Which of 10 crystals that contain zinc has a band gap of 2.31 eV, within 0.06 eV? The candidates were calculated one at a time with HSE06@PBE in GPAW 26.7.0 to answer this. Before these calculations, all structures were relaxed with PBEsol.

The mean atomic mass, already known for each candidate, is listed in the following table.

```
candidate           mean atomic mass (u)
Zn3TeS2 (R3)                        64.6
Zn3TeO6 (R3)                        42.0
MgZnCd2Te4 (Pmm2)                  103.1
Zn3Cd3SeS5 (Cm)                     64.4
Rb2SrZnF6 (P4/mmm)                  43.8
CaZnCdO3 (P3m1)                     44.3
MgZnCd4Te6 (Cm)                    108.7
Mg3ZnCd2Se6 (Cm)                    69.7
Zn2AlGa2InO8 (Pm)                   38.6
Zn3CdTeSe3 (Cm)                     84.1
```

Earlier results for crystals that contain zinc show that those with a higher mean atomic mass mostly have a smaller band gap, and this guided the choice of candidates. The first calculation, for Zn3TeS2, gives a band gap of 2.02 eV. To raise the value, the search moves to a lower mean atomic mass and takes Zn3Cd3SeS5 (64.4 u), which gives 2.31 eV. This crystal meets the target within the tolerance and ends the search.